Locating a prescribed minimum direct gap within crystals that contain zinc

This search runs through 15 crystals that contain zinc one at a time, calculating the minimum direct gap with r2SCAN in GPAW, until one gives 4.41 eV within 0.20 eV. Known values of the formation energy, from previous calculations, for all candidates:

```
candidate              formation energy (eV/atom)
RbZn2BO3F2 (R32)                           −2.352
Zn5HgTe6 (P3m1)                            −0.502
Ba2ZnB2O6 (R-3m)                           −2.696
Zn3HgSe4 (P3m1)                            −0.681
CsZn4P3 (P4/mmm)                           −0.423
ZnAl2SnN4 (Pm)                             −0.776
ZnSiSbAs (I2_12_12_1)                      −0.124
Mg3ZnO4 (P-6m2)                            −2.568
Mg4ZnO5 (C2/m)                             −2.677
ZnBeTeS (R3m)                              −0.614
Mg3Zn5O8 (Pm)                              −2.075
ZnAg2SiS4 (I-42m)                          −0.592
Mg2ZnCdS4 (Cm)                             −1.283
ZnCd2HgTe4 (Pm)                            −0.463
ZnAg2SnS4 (Ama2)                           −0.484
```

For crystals that contain zinc, earlier results link a higher formation energy to a smaller minimum direct gap in most cases. Candidates are chosen with this in mind.

Run 1: ZnBeTeS, with a minimum direct gap of 1.47 eV. Since the value is below the target, the search moves to a lower formation energy. RbZn2BO3F2, at −2.352 eV/atom, yields 4.46 eV. This crystal is the one sought, and the search stops after two runs.